**Adjusting the strain along [001] under uniaxial stress to reach a target maximum zone-centre phonon frequency without LO shift in Li2Te (antifluorite)**

At which strain along [001] under uniaxial stress does the maximum zone-centre phonon frequency without LO shift of Li2Te (antifluorite) reach 324 cm⁻¹, within 2 cm⁻¹? To answer this I ran calculations with PBEsol in VASP 6.6.1. Please keep in mind that the runs are restricted to -4.5, -3, -1.5 and 0 %.

A first run at 0 % gave a value of 305 cm⁻¹. -1.5 % was tried next, because the first run, made at the end of the range of settings, gave a value that was too low and left candidates on one side only. It gave 314 cm⁻¹. Drawing a straight line through the last two results, one arrives at about -3.2 %. The closest setting available is -3 %, and it gave 324 cm⁻¹. With this result the target is met within the tolerance, after three runs.